The task was to find the share of Te replaced by Se at which the volume per atom of SnTe (rock salt) reached 29.41 Å³, within 0.30 Å³. This was answered with calculations using PBE in CP2K. Runs were limited to 0, 25, 50, 75 and 100 %, and the answer was sought among these settings only.

A first run was made at 100 %. It gave 28.04 Å³. The opening run sat at one end of the range of settings, and its result was too low. That left settings on one side only, and the run at 50 % that followed gave 30.82 Å³. A linear estimate from the last two runs put the target at about 75 %, so we ran at 75 %, the closest setting available. It gave 29.46 Å³. The value fell within the tolerance around the target of 29.41 Å³, which ended the search.

For reference, the runs described above are given below in the order in which they were performed.

```
share replaced (%)  volume per atom (Å³)
100                                28.04
50                                 30.82
75                                 29.46
```